### Density of Si2GeSn3N8 (Pm) as a function of biaxial strain in the (001) plane

Calculations with PET-OMAD-S+D3(BJ) in UPET are used to determine the biaxial strain in the (001) plane at which Si2GeSn3N8 (Pm) has a density of 5.30 g/cm³, within 0.01 g/cm³. Calculations are available only at 0, +1, +2 and +3 %, so the question can be answered only for these settings.

The first run, at 0 %, gives 5.40 g/cm³. It is known that stretching a crystal usually lowers its density. With the current value too high, the search therefore continues at +2 %, where the result is 5.29 g/cm³. This lies within the tolerance, and the search ends. An interpolation between the calculated points places exactly 5.30 g/cm³ at about +1.82 %.